The biaxial strain in the (0001) plane at which WSe2 (P6_3/mmc) reaches the wanted minimum direct gap

We looked for the biaxial strain in the (0001) plane that brings the minimum direct gap of WSe2 (P6_3/mmc) to 1.30 eV, with a tolerance of 0.02 eV, using rev-vdW-DF2 in CP2K 2026.2. The calculations could be done at -2, -1, 0, +1 and +2 % only.

At -1 %, the result is 1.64 eV. This is too high, and one run cannot tell us which way to go, so we tried 0 % next. It gives 1.51 eV. The linear estimate from the last two runs is about +1.6 %. We used +2 %, the nearest available setting, which gives 1.29 eV. This is close enough to 1.30 eV, and we are done after three runs.